Runs with PET-OMat-S in UPET are used to find a crystal with a density of 7.773 g/cm³, within 0.200 g/cm³. There are 10 crystals of three elements to choose from, and they are calculated one at a time. The following table gives the mean atomic mass of each candidate, known beforehand.

<table>
<tr><th>candidate</th><th>mean atomic mass (u)</th></tr>
<tr><td>YSc2N3 (Pmmm)</td><td>36.8</td></tr>
<tr><td>Na5BrCl4 (R-3m)</td><td>33.7</td></tr>
<tr><td>ZrTi3O8 (I-42m)</td><td>30.2</td></tr>
<tr><td>W5Mo3N8 (Cm)</td><td>82.4</td></tr>
<tr><td>FeCo2Ni (P2/m)</td><td>58.1</td></tr>
<tr><td>NaTaO3 (Pnma)</td><td>50.4</td></tr>
<tr><td>In2CN (R-3m)</td><td>63.9</td></tr>
<tr><td>Ni2SeS (P-6m2)</td><td>57.1</td></tr>
<tr><td>Co3PtSi8 (C2/m)</td><td>49.7</td></tr>
<tr><td>NbVO4 (Imm2)</td><td>34.6</td></tr>
</table>

Within crystals of three elements, the density is mostly higher where the mean atomic mass is higher. This rule from earlier results directs the search.

1. Ni2SeS is calculated first. It gives 6.583 g/cm³.
2. The target is higher than this. A higher mean atomic mass is needed. In2CN, with 63.9 u, yields 7.823 g/cm³.

This value is close enough to the target. No further crystal is checked.